## Determination of the biaxial strain in the (001) plane that sets the minimum direct gap of KTiCuN2 (P-4m2)

Target: a minimum direct gap of 3.003 eV for KTiCuN2 (P-4m2), within 0.010 eV. Parameter: biaxial strain in the (001) plane. Method: PBE0 in VASP. All calculations used geometries relaxed beforehand with PBEsol. Calculations are available only at the following settings: -0.5, 0, +0.5 and +1 %.

The search starts at 0 %, with a result of 3.149 eV. As the value is too high and one run gives no direction, a second calculation is performed at -0.5 %, with the result 3.228 eV. A straight line through the last two runs reaches the target at about +0.92 %. The nearest available setting is +1 %, which gives 2.997 eV. The deviation from the target is within the tolerance, which ends the search.

The following table lists all runs in chronological order.

```
strain (%)  minimum direct gap (eV)
0                             3.149
-0.5                          3.228
1                             2.997
```